This section records a search for the strain along [100] under uniaxial stress at which the volume per atom of Al7InN8 (Cm) equals 11.13 Å³ to within 0.01 Å³. All runs used PBEsol in VASP 6.6.1. Calculations are possible at -0.8, 0, +0.8 and +1.6 % only, and at no other setting.

My first run was at +0.8 %, and the result is 11.08 Å³. So far the value is too low. Since stretching a crystal usually gives it more volume, I moved to +1.6 %, which gives 11.13 Å³. This is within the tolerance, so I ended the search here.